Among 12 crystals of space group F-43m, a crystal with a density of 5.55 g/cm³, within 0.40 g/cm³, was sought. Candidates were calculated one after another with PBEsol in GPAW.

The mean atomic mass of each candidate was already known and is listed in the following table.

| candidate | mean atomic mass (u) |
|---|---|
| CsKPtF6 | 53 |
| MgZnAgSb | 80 |
| Si8Ge7C | 47 |
| Ga5CuSe8 | 75 |
| SnSiO4 | 35 |
| LiMgPtSn | 86 |
| MgCdAgSn | 91 |
| Al2SbAs | 63 |
| KLaTiSnO6 | 44 |
| ZnNiAuPt | 129 |
| Li2InAu | 81 |
| InAu4P | 156 |

In selecting candidates, I relied on the trend found earlier for crystals of space group F-43m: those with a higher mean atomic mass mostly showed a higher density.

For the first candidate, InAu4P, the calculation gave a density of 13.45 g/cm³. The result was too high. A candidate with a lower mean atomic mass was therefore chosen, LiMgPtSn at 86 u, and it gave 8.66 g/cm³. A straight line through the last two results placed the target at a mean atomic mass of about 41 u. Of the remaining candidates, KLaTiSnO6 came nearest, with 44 u, and gave 5.86 g/cm³. This was the crystal that had been sought, and the search ended there.